The task is to find a crystal with a Young's modulus of 250.2 GPa, within 10.0 GPa, among 12 crystals with the cubic perovskite structure. Each candidate is calculated separately with r2SCAN in VASP 6.6.1. The following table gives the formation energy of the candidates. The values come from earlier calculations.

| candidate | formation energy (eV/atom) |
|---|---|
| CsPbBr3 | -1.5918 |
| YCuO3 | -2.1059 |
| SrTiO3 | -3.4987 |
| CsGeBr3 | -1.3398 |
| SrZrO3 | -3.5966 |
| PbZrO3 | -2.7106 |
| CaSiO3 | -3.1152 |
| SrSiO3 | -3.0250 |
| GaBiO3 | -1.5169 |
| SrHfO3 | -3.7192 |
| LaGaO3 | -2.9712 |
| AlInO3 | -2.1406 |

Among crystals with the cubic perovskite structure, a higher formation energy has in earlier results mostly gone together with a lower Young's modulus. The search draws on this tendency. Starting with SrHfO3, we obtain 273.8 GPa. The next candidate, SrZrO3, has a higher formation energy of -3.5966 eV/atom, since the last result was too high. It gives 245.8 GPa. With this result the target is met within the tolerance. This crystal is the answer, and the search took two runs.